For La2YTi3O9 (P-3m1), the pressure is sought at which the change in volume per atom comes to −4.20 % (within 0.20 %). The runs use PET-OMat-S in UPET. Runs are possible only at the following settings: 2, 4, 6 and 8 GPa.

First run: 2 GPa, giving −1.12 %. Since the first run sat at one end of the range and came out too high, only the settings on the opposite side are left. 6 GPa is next and gives −3.22 %. A straight line through the last two runs reaches the target at about 7.9 GPa. The nearest available setting is 8 GPa, which gives −4.19 %. That is within the tolerance. The search stops here, after three runs.